Which of 11 crystals of space group P-4m2 that contain oxygen has a formation energy of −0.44 eV/atom, within 0.10 eV/atom? We calculate the formation energy candidate by candidate with rev-vdW-DF2 in VASP. The following table gives the volume per atom of the candidates, as obtained in earlier calculations.

| candidate | volume per atom (Å³) |
|---|---|
| HfGeO4 | 10.60 |
| Pb2SO | 22.73 |
| HfSnO4 | 11.40 |
| SiGeO4 | 11.23 |
| YTaO4 | 11.45 |
| Pb2TeO | 26.36 |
| Sn2SO | 22.09 |
| Ca2SO | 17.43 |
| ScTaO4 | 10.61 |
| TaVO4 | 10.01 |
| TiGeO4 | 9.93 |

The choice follows a trend seen in earlier results for crystals of space group P-4m2 that contain oxygen. Those with a larger volume per atom mostly also have a higher formation energy.

Candidate one is TaVO4, which yields −2.66 eV/atom. This is too low, so we take a crystal with a larger volume per atom next: Sn2SO, whose volume per atom is 22.09 Å³. It gives −0.65 eV/atom. The last two results define a line that meets the target at a volume per atom of roughly 23.35 Å³. We choose Pb2SO, with 22.73 Å³, and get −0.61 eV/atom. Since the result is too low, we go to a larger volume per atom: Pb2TeO, at 26.36 Å³, gives −0.15 eV/atom. We end the search after four runs with no crystal found. Applied to the values obtained, the rule that guides the search requires a volume per atom between 22.73 Å³ and 26.36 Å³. All untried candidates lie outside this window. The closest value is Pb2SO's, −0.61 eV/atom.